A lattice parameter c of 3.2440 Å, within 0.0020 Å, is targeted for SnO2 (rutile) by varying the pressure. All runs were made in CP2K with rev-vdW-DF2. It should be kept in mind that calculations are possible at 0, 4, 8 and 12 GPa and at no other settings.

The first run, at 0 GPa, gives 3.2864 Å. The value so far is too high. Since pressure usually shortens the lattice parameters, the next run uses 8 GPa, which gives 3.2580 Å. From a straight line through the two most recent results, the target should be met near 11.9 GPa. The run was made at 12 GPa, the nearest possible setting, giving 3.2451 Å. This falls within the tolerance, so the search is complete after three runs.

The runs are summarized in the following table, in chronological order.

\begin{tabular}{lr}
\hline
pressure (GPa) & c (Å) \\
\hline
0 & 3.2864 \\
8 & 3.2580 \\
12 & 3.2451 \\
\hline
\end{tabular}